In this part I wanted to find out at which biaxial strain in the (0001) plane the mean nearest-neighbour distance of Al2Ga3InSb6 (P31m) reaches 2.6927 Å, within 0.0030 Å. To answer this I ran calculations with PBEsol in VASP 6.6.1. Only -2.4, -1.2, 0, +1.2 and +2.4 % could be used as settings in my runs.

For a starting point I chose −2.4 %. This gave 2.6304 Å. Because stretching a crystal usually moves its atoms apart, and my value was too low, I tried 0 % next and obtained 2.6674 Å. Using the last two runs for a linear estimate, I expected the target at roughly +1.6 %. At +1.2 %, the closest setting I had, the result was 2.6827 Å. A straight line through the last two runs reaches the target at about +2.0 %. The nearest setting I could use was +2.4 %, and it gave 2.6924 Å. The result is within the tolerance, which ended the search after four runs.

All of the runs from this section are summarised below in the order they were made.

| strain (%) | mean nearest-neighbour distance (Å) |
|---|---|
| −2.4 | 2.6304 |
| 0 | 2.6674 |
| 1.2 | 2.6827 |
| 2.4 | 2.6924 |